Search over pressure for a prescribed mean nearest-neighbour distance of ZrTiPb2O6 (P4/mmm)

To identify the pressure giving a mean nearest-neighbour distance of 2.131 Å (tolerance 0.001 Å) for ZrTiPb2O6 (P4/mmm), we performed PBEsol calculations in VASP 6.6.1 at several settings. Runs are available at 0, 2.5, 5 and 7.5 GPa and at no other settings.

The initial setting of 0 GPa results in 2.140 Å. Because pressure usually brings the atoms closer together, a result that is too high points towards 2.5 GPa. The calculation at that setting gives 2.131 Å. As this falls within the tolerance, the search stops, having taken two runs in total.